The question addressed here is which of 12 crystals of space group P4/mbm has a density of 4.27 g/cm³, within 0.40 g/cm³. The density is calculated with PET-OMat-S in UPET 0.3.1, one candidate at a time. The known mean atomic masses of the candidates are listed in the table below.

\begin{tabular}{lr}
\hline
candidate & mean atomic mass (u) \\
\hline
Ta3Be2 & 112.2 \\
CsSnI3 & 126.5 \\
Mn2Al5 & 35.0 \\
Nb3B2 & 60.1 \\
Ga2Mo3 & 85.5 \\
MoTeO6 & 39.9 \\
Ba4In2Te2S5 & 91.9 \\
Zr2InAu2 & 138.2 \\
V3B2 & 34.9 \\
Zr3Ga2 & 82.6 \\
Li3Ge2 & 33.2 \\
Ta3B2 & 112.9 \\
\hline
\end{tabular}

For crystals of space group P4/mbm, earlier results indicate that the density is mostly higher where the mean atomic mass is higher. The choice of the next candidate follows this.

For MoTeO6, the first candidate, the calculated density is 4.95 g/cm³.

Since the value is too high, a candidate with a lower mean atomic mass follows, namely Li3Ge2 with 33.2 u. The calculation gives 3.25 g/cm³.

A straight line through the last two results puts the target at a mean atomic mass of about 37.2 u. Of those left, Mn2Al5 comes nearest (35.0 u), and it gives 3.97 g/cm³.

Having reached the target after three runs, the search ends with this crystal.